### Selecting by Debye temperature among crystals of space group P-4m2

Among 16 crystals of space group P-4m2, I wanted to find one with a Debye temperature of 438.26 K, allowing 10.00 K. Rather than calculating all of them, I computed the Debye temperature with SevenNet-0 in SevenNet for one candidate after another. I begin with the volume per atom of the candidates, known from earlier calculations and given in the table below.

```
candidate	volume per atom (Å³)
SiGe3	22.684
LaCeCd3Pb3	28.122
Ti2NiPtGe2	16.606
TaCo3Ru3Mo	13.440
In2AsP	27.742
Zn2SO	15.918
Nb5VNi2	15.978
Cu2PF	13.340
Al2WMo5	15.446
SiSn3	31.728
Al2Ga4As3P3	22.152
Mg2CuAgAs2	18.137
CrPt2W5	15.610
Hg2SeS	28.928
VCr5Si2	11.730
NbV5Ni2	13.518
```

For crystals of space group P-4m2, previous results indicate that the Debye temperature is mostly lower when the volume per atom is larger. This tells me which candidate to take next. A first calculation, for Zn2SO, gives 341.58 K. Since the value falls short of the target, the next candidate should have a smaller volume per atom. I chose VCr5Si2 (11.730 Å³) and obtained 432.80 K. That matches the target of 438.26 K, and the search among the crystals is complete.